The task is to find the share of Si replaced by Sn that brings the lattice parameter a of Si3Ge3N8 (R-3m) to 6.1243 Å, within 0.0200 Å. Calculations with PBEsol in VASP answer it. We restrict the search to 0, 33.3, 66.7 and 100 %, since the setup allows runs at these settings only.

At 33.3 %, the first calculation yields 5.8187 Å. Too low so far. To learn which way to go, we add a run at 0 %, which gives 5.6723 Å. That step moves away from the target. We therefore try 66.7 %, on the other side, and get 5.9991 Å. A straight line through the last two runs reaches the target at about 92 %. The nearest available setting is 100 %, and it gives 6.1224 Å. This lies within the tolerance, and the search closes after four runs.